I now ask what share of In replaced by Sc brings the lattice parameter c of GaInN2 (Cm) to 5.8594 Å, allowing a tolerance of 0.0010 Å. To find out, I carried out a series of PET-MAD-S 1.6 calculations in UPET. The available data are limited to the settings 0, 25, 50, 75 and 100 %.

The run at 0 %, with which I began, gives 5.8451 Å.
I began at one end of the range of settings, and the result there was too low. All remaining candidates lie on the opposite side, so the second run uses 50 %. It gives 5.8572 Å.
That step was in the right direction but too short. The next run, further on at 100 %, gives 6.0899 Å.
The results at 50 % and 100 % fall on either side of the target. A run at 75 %, between them, gives 5.8635 Å.
I have to conclude that none of the available settings is within the tolerance. The results for the neighbours 50 % and 75 % bracket the target of 5.8594 Å. Of these, 50 % comes closest, giving 5.8572 Å. A straight line through the two results would meet the target at roughly 59 %.